**Determination of the biaxial strain in the (111) plane at which Mg2OsH6 (Fm-3m) attains a target maximum zone-centre phonon frequency without LO shift**

The question addressed was at which biaxial strain in the (111) plane the maximum zone-centre phonon frequency without LO shift of Mg2OsH6 (Fm-3m) attains 2104 cm⁻¹, within 1 cm⁻¹. It was answered by PBEsol calculations performed with VASP. Only the settings -1, 0, +1 and +2 % can be used for the runs.

The first run, at 0 %, gave 2097 cm⁻¹. The first value lies below the target. To establish which way to proceed, a second run was carried out at -1 %. The result was 2104 cm⁻¹. The tolerance is met, and the search is concluded with two runs in total.